Goal: a minimum direct gap of 2.556 eV, within 0.100 eV, among 15 crystals that contain tellurium. One candidate per run, calculated with G0W0@PBE in ABINIT. All calculations use structures relaxed earlier with PBE.

Candidates and their known mean atomic mass:

```json
[
  {"candidate": "MgTe", "structure": "wurtzite", "mean atomic mass (u)": 76.0},
  {"candidate": "Mg3Te2Se", "structure": "P3m1", "mean atomic mass (u)": 67.8},
  {"candidate": "Cd3Te2Se", "structure": "P3m1", "mean atomic mass (u)": 111.9},
  {"candidate": "MgTe", "structure": "NiAs type", "mean atomic mass (u)": 76.0},
  {"candidate": "Cd2TeS", "structure": "P-4m2", "mean atomic mass (u)": 96.1},
  {"candidate": "Zn3TeSeS", "structure": "P3m1", "mean atomic mass (u)": 72.5},
  {"candidate": "Mg2TeS", "structure": "P3m1", "mean atomic mass (u)": 52.1},
  {"candidate": "Mg3TeSeS", "structure": "P3m1", "mean atomic mass (u)": 51.9},
  {"candidate": "ZnCdTe2", "structure": "P-4m2", "mean atomic mass (u)": 108.2},
  {"candidate": "Zn2TeS", "structure": "P-4m2", "mean atomic mass (u)": 72.6},
  {"candidate": "MgTe", "structure": "rock salt", "mean atomic mass (u)": 76.0},
  {"candidate": "Zn3Te2Se", "structure": "P3m1", "mean atomic mass (u)": 88.4},
  {"candidate": "MgCd2TeSe2", "structure": "P3m1", "mean atomic mass (u)": 89.1},
  {"candidate": "Li2Te", "structure": "antifluorite", "mean atomic mass (u)": 47.2},
  {"candidate": "K2Te", "structure": "antifluorite", "mean atomic mass (u)": 68.6}
]
```

Among crystals that contain tellurium, earlier results show that a higher mean atomic mass mostly goes with a smaller minimum direct gap. This guides the choice of candidates.

MgCd2TeSe2 comes first and gives 1.445 eV.

Too low. A candidate with a lower mean atomic mass is next, Zn2TeS (72.6 u), which gives 1.563 eV.

Next, with a lower mean atomic mass: Mg3TeSeS (51.9 u), giving 2.584 eV.

This crystal is the match, found after three runs.